**Screening elemental crystals for a target electron mean free path at 300 K**

The question here is which of 14 elemental crystals has an electron mean free path at 300 K of 10.30 nm, to within 1.00 nm. I calculated the electron mean free path at 300 K of the candidates one after another with PBEsol, using the unnamed code. The following table gives the previously calculated Fermi velocity for each candidate.

```
candidate      mean Fermi velocity (×10⁵ m/s)
Ir (hcp)                                 5.44
Ru (R-3m)                                5.48
Y (R-3m)                                 2.71
Zr (fcc)                                 5.08
Pd (R-3m)                                2.36
Pt (I4/mmm)                              6.73
Si (I4_1/amd)                           12.84
Rh (fcc)                                 6.20
Cu (P6_3/mmc)                           10.15
Ag (fcc)                                14.19
Au (hcp)                                12.89
Rb (bcc)                                 7.29
Li (fcc)                                 7.96
Lu (R-3m)                                2.77
```

I chose candidates using a trend seen in earlier results for elemental crystals: those with a higher Fermi velocity mostly also have a longer electron mean free path at 300 K.

I started the search with Rb, whose electron mean free path at 300 K came out as 19.07 nm. Since the result is above the target, the next candidate was Zr, with a lower Fermi velocity of 5.08 ×10⁵ m/s. This gave 1.96 nm. A linear estimate from the last two results places the target near a Fermi velocity of 6.16 ×10⁵ m/s. The nearest remaining candidate is Rh, with 6.20 ×10⁵ m/s, which gave 8.45 nm. Drawing a straight line through the two most recent points, I expect the target at a Fermi velocity of roughly 6.52 ×10⁵ m/s. I therefore calculated Pt, whose Fermi velocity of 6.73 ×10⁵ m/s is the closest left, and obtained 10.24 nm. I find that Pt satisfies the target with 10.24 nm, reached after four runs in total.